The goal is to find the biaxial strain in the (001) plane at which the volume per atom for FeNiB2 (Pmn2_1) comes to 7.650 Å³, within 0.020 Å³. I ran PET-OMAD-S calculations in UPET at several settings. Runs are limited to -1, 0, +1 and +2 %, and no other settings are available.

At 0 %, the first calculation comes out at 7.701 Å³.

The value so far is too high. Since stretching a crystal usually gives it more volume, the next setting to try is −1 %, which gave 7.609 Å³. So the search ends without a match. The results for −1 % and 0 % bracket 7.650 Å³, but both are outside the tolerance. The nearest is −1 % at 7.609 Å³, and a linear interpolation suggests the target would be reached at about −0.6 %.